At which strain along [0001] under uniaxial stress does the basal-plane Drude plasma energy of LaAl2Ge2 (P-3m1) reach 5.08 eV, within 0.01 eV? This is answered by calculations with r2SCAN in the unnamed plane-wave code. Within this protocol, a run can be made at each of -2, -1, 0, +1 and +2 %, and at no setting outside this list.

At 0 %, the starting point, the calculation gives 5.20 eV. Since the result is too high and the direction of change is not yet known, a second setting, -1 %, is tested. It gives 5.25 eV. The last two runs, joined by a straight line, point to roughly +2.4 %. The closest setting that can be used is +2 %, and it yields 5.08 eV. With this the target of 5.08 eV is met within the tolerance, and the search is complete.